## A chosen maximum instantaneous d-shell moment sought among crystals of three elements

Calculations with PBEsol+DMFT in w2dynamics 1.1.5 on the bands of Quantum ESPRESSO 7.5, one candidate at a time, look for a maximum instantaneous d-shell moment of 1.576 μB within 0.040 μB among 10 crystals of three elements. The structures used had been relaxed with PBEsol. The calculations assume a paramagnet at 600 K.

Known maximum lasting d-shell moments of the candidates, taken from earlier calculations, are listed below.

| candidate | structure | max. lasting moment of a d shell (μB) |
|---|---|---|
| Mn3Ge2Pb | P6/mmm | 2.0 |
| ZnMoO3 | R-3 | 0.5 |
| Co2NiPt | P4/mmm | 1.2 |
| MnCo5Pt2 | I4/mmm | 3.3 |
| TiVO4 | P-42_1m | 0.8 |
| Fe2CoPt | I4/mmm | 2.1 |
| FeCo3Si2 | P3m1 | 1.0 |
| BaCu3O4 | Cmmm | 0.4 |
| Al3FeNi4 | Cmmm | 2.3 |
| TiVO4 | Pmn2_1 | 0.8 |

Among crystals of three elements, those with a larger maximum lasting d-shell moment have mostly had a larger maximum instantaneous d-shell moment in earlier results, which guides the search. First candidate: FeCo3Si2, 1.749 μB. The value is above the target, so the next candidate has a smaller maximum lasting d-shell moment. This is TiVO4 (P-42_1m) (0.8 μB), which gives 1.555 μB. Close enough to 1.576 μB, so this is the crystal sought.